Locating a prescribed band gap within crystals of space group Pm that contain sulfur

This section searches 9 crystals of space group Pm that contain sulfur for a band gap of 2.5 eV, with a tolerance of 0.1 eV. The calculations use r2SCAN in VASP 6.6.1 and proceed candidate by candidate. A separate relaxation with LDA supplied the crystal structures. The candidates and their known mean atomic masses appear in the table.

| candidate | mean atomic mass (u) |
|---|---|
| CdCoSb2S2 | 79.83 |
| Mg3Zn2Cd3S8 | 49.84 |
| Mg3Zn4CdS8 | 43.96 |
| Mg3ZnCd4S8 | 52.78 |
| Zn8Cd2TeSe4S5 | 67.58 |
| TaVS5 | 56.03 |
| Ta3VS10 | 65.31 |
| Zn8Cd2Te5Se4S | 86.69 |
| Zr3HfPb4S12 | 83.28 |

Among crystals of space group Pm that contain sulfur, a higher mean atomic mass has in earlier results mostly gone together with a smaller band gap. The search draws on this tendency. The first candidate is Mg3Zn4CdS8. Its band gap comes out as 2.8 eV. Too high a result points to a crystal with a higher mean atomic mass. The choice is Mg3ZnCd4S8, with 52.78 u. It yields 2.5 eV. This meets the target of 2.5 eV within the tolerance. The crystal sought has been found after two runs.